How I found the biaxial strain in the (10-10) plane for a chosen volume per atom in Zn2TeSe (P3m1)

To find the biaxial strain in the (10-10) plane that brings the volume per atom of Zn2TeSe (P3m1) to 26.249 Å³ (within 0.060 Å³), I ran a series of Stillinger-Weber calculations in LAMMPS. The only settings I can do runs at are -2, -1, 0, +1 and +2 %.

At 0 % the first calculation gives 25.640 Å³. So far the value is too low. We know that stretching a crystal usually gives it more volume, so the next setting I tried was +1 %. It gave 25.937 Å³.

From a linear estimate on the last two runs, the target should be at about +2.1 %. I went with +2 %, the nearest option, and it gives 26.236 Å³. That falls inside the tolerance, and the search took three runs in total.